# Exercise: choosing from crystals that contain aluminium by shear modulus

Out of 9 crystals that contain aluminium, the aim was to find one with a shear modulus of 51 GPa, allowing 3 GPa. Candidates were calculated one after another with PBE in SIESTA 5.4.2.

Earlier calculations had given the formation energy for every candidate. These values are collected in the following table.

```
candidate	structure	formation energy (eV/atom)
GaAlAs2	P3m1	-0.425
Al3Cu	Cu3Au type	-0.037
Al2Au	antifluorite	-0.399
Al2CuAg2	C2/m	-0.054
AlGaPN	P3m1	-0.444
AlSb	zinc blende	-0.189
TiAl6W	P4/mmm	-0.280
AlN	wurtzite	-1.535
Al3Cu	P4/mmm	-0.098
```

For crystals that contain aluminium, earlier results indicated that a higher formation energy mostly went with a lower shear modulus. We used this to choose among the candidates. A first run was made for Al2Au, giving 38 GPa. The value lay below the target, so the search moved to a lower formation energy. For GaAlAs2, with −0.425 eV/atom, the calculation gave 40 GPa. Since the value was below the target, the search moved to a lower formation energy with AlGaPN, at −0.444 eV/atom, which gave 50 GPa. The result was within the tolerance of the target, which identified this crystal as the one sought.